To find which of 9 crystals that contain arsenic has an effective hole mass of 0.459 mₑ within 0.010 mₑ, I calculated the candidates one by one using Quantum ESPRESSO 7.5 at the WC level. All structures had first been relaxed using PBE.

Earlier calculations provide the following values of the band gap for the candidates.

```
candidate  structure  band gap (eV)
AlGa2AsP2       P3m1            1.1
Al2SbAs       Pmc2_1            0.8
AlIn2AsP2       P3m1            0.4
NbAsO4          Cmcm            1.4
BiAsO4          Cmcm            1.8
RuAs2           Pnnm            0.5
Al3AsP2         Imm2            1.4
Al4SbAs2P         Pm            0.7
AlB2AsP2        P3m1            0.5
```

Earlier results show a tendency among crystals that contain arsenic: a larger band gap mostly goes with a larger effective hole mass. This served as a guide for the choice. I began with RuAs2, which gave 0.284 mₑ. This is too low, so I turned to a crystal with a larger band gap: AlGa2AsP2, whose band gap is 1.1 eV. It gave 0.164 mₑ. The result for AlGa2AsP2 moved away from the target, against the rule of thumb, so the band gap is not all that counts. With the result too low, a larger band gap was called for, and BiAsO4 (1.8 eV) came next, giving 0.595 mₑ. As the result was above the target, the next candidate needed a smaller band gap. NbAsO4, with 1.4 eV, gave 0.459 mₑ. That places the crystal within the tolerance, and the search among the candidates ended there.